# Which of the crystals that contain lead has the wanted maximum zone-centre phonon frequency without LO shift

This search covers 11 crystals that contain lead. The target is a maximum zone-centre phonon frequency without LO shift of 423.1 cm⁻¹, within 20.0 cm⁻¹, and each candidate gets its own PET-OMat-S run in UPET. For each candidate, the bulk modulus is known from earlier calculations:

```
candidate,bulk modulus (GPa)
Ge7Pb (P3m1),47.70
GePbCl4 (R-3m),40.05
GdAgPb (P6_3/mmc),56.36
CdPb2Te2Se (P-3m1),43.42
Sr2HfPbO6 (P4/mmm),133.15
Li4InAuPb2 (R-3m),38.86
Si3Pb3N8 (C2),128.01
Cr6GaPb (Pm-3),159.29
K2CuPbBr6 (Fm-3m),25.10
HgPb2Te2Se (I4/mmm),32.41
Si6SnPb (R3m),64.86
```

Earlier results for crystals that contain lead show that a higher bulk modulus mostly goes with a higher maximum zone-centre phonon frequency without LO shift. This guides the choice. For GePbCl4, the first candidate, the maximum zone-centre phonon frequency without LO shift is 180.7 cm⁻¹. This is too low, so we pick a crystal with a higher bulk modulus: Si6SnPb, at 64.86 GPa. It gives 435.9 cm⁻¹. The result meets the target of 423.1 cm⁻¹, so this is our crystal.